Here the goal is a density of 9.447 g/cm³ for Nb3Co7Mo3 (R3m), within 0.007 g/cm³, and the setting to vary is strain along [0001] under uniaxial stress. All runs use MACE-MPA-0 in MACE 0.3.16. The available runs are at -2, -1, 0, +1 and +2 %, and computing at any other setting was not possible.

Starting at 0 %, the result is 9.517 g/cm³.

Given that stretching a crystal usually lowers its density and that the result is too high, +2 % is next. That run returned 9.444 g/cm³.

That is within tolerance of the target, so the search stops here.